### Search for the strain along [110] under uniaxial stress at which Nb2MnO6 (P4_2/mnm) reaches a target maximum atomic spin moment

For Nb2MnO6 (P4_2/mnm), the strain along [110] under uniaxial stress is varied until the maximum atomic spin moment is 3.850 μB within 0.004 μB. All runs use PBEsol in Quantum ESPRESSO. Calculations can be run at -1.6, -0.8, 0, +0.8 and +1.6 % only.

First run at 0 %: 3.840 μB. This is too low, and one run does not show which way to go. A second run at +1.6 % gives 3.864 μB. A linear estimate through the last two results gives about +0.67 %. Nearest available is +0.8 %: 3.853 μB. This is within the tolerance. The search is complete after three runs.